**Candidates among crystals that contain selenium for a required density**

Which of 11 crystals that contain selenium has a density of 5.544 g/cm³, within 0.100 g/cm³? The density is calculated with r2SCAN in VASP 6.6.1, one candidate at a time. For each candidate, the mean atomic mass is available in advance, as shown below.

| candidate | structure | mean atomic mass (u) |
|---|---|---|
| Cu2AgPSe4 | I-42m | 72.73 |
| Cd2Hg2Te3Se | R3m | 135.97 |
| Cd4TeSeS2 | C2/m | 90.04 |
| AlGaAu2Se4 | I-4 | 100.82 |
| AlGa2Cd3As3Se3 | Cm | 80.44 |
| Be4Te3Se | P-4m2 | 62.23 |
| Cd10Te3Se5S2 | Pm | 98.29 |
| Ag4TeSeS4 | Cm | 76.63 |
| Pb4Te2SeS | C2/m | 149.38 |
| Hg3Se2S | P3m1 | 131.96 |
| Ge2PbSe3 | Immm | 98.23 |

Earlier results for crystals that contain selenium show that a higher mean atomic mass mostly goes with a higher density. This is used to guide the choice of candidates.

Starting with AlGaAu2Se4, the result is 6.875 g/cm³.

Too high a value calls for a lower mean atomic mass, and Cu2AgPSe4, with 72.73 u, is calculated next, yielding 5.554 g/cm³.

The target, 5.544 g/cm³, is met by this crystal, which is therefore the one sought.